## On the dependence of the density of WS2 (R3m) on share of S replaced by Se

For WS2 (R3m), we seek the share of S replaced by Se that brings the density to 8.3 g/cm³, allowing a deviation of 0.1 g/cm³. The values come from GPAW 26.7.0 calculations with PBE+D3(BJ). Calculations are available at 0, 25, 50, 75 and 100 % and at no other settings.

Starting at 100 % gives a value of 9.5 g/cm³. Too high a value from the first run, made at the end of the available range, leaves only one direction open. The next run therefore uses 50 % and gives 8.8 g/cm³. The linear estimate from the last two runs is about 14 %, and the nearest available setting, 25 %, yields 8.4 g/cm³. With this result inside the tolerance, the search stops here, having taken three runs.